The goal is a band gap of 0.209 eV for In4AsP3 (Cm), with a tolerance of 0.010 eV. We vary the biaxial strain in the (010) plane and calculate each case with AM05 in Quantum ESPRESSO. A different method, PBEsol, was used to relax the structures first. Runs can only be made at -1, -0.5, 0, +0.5 and +1 %.

At −1 %, the starting point, the value comes out as 0.355 eV. The first setting tried was the outermost one available. The value it produced was too high. Only one direction is left open. The next run uses −0.5 % and returns 0.343 eV. That step brought us closer but did not reach the target. We go on to 0 % and obtain 0.306 eV. The last two runs define a straight line. It meets the target at about +1.31 %, so we take the nearest setting, +1 %. The result is 0.165 eV. Following the straight line through the last two runs leads to about +0.69 %. So the next run is at +0.5 %, which yields 0.236 eV. No available setting meets the target. Between the neighbours +0.5 % and +1 % the result crosses 0.209 eV, but both miss it by more than the tolerance. The nearer one is +0.5 %, which gives 0.236 eV. Drawing a straight line between them, we would expect the target at about +0.69 %.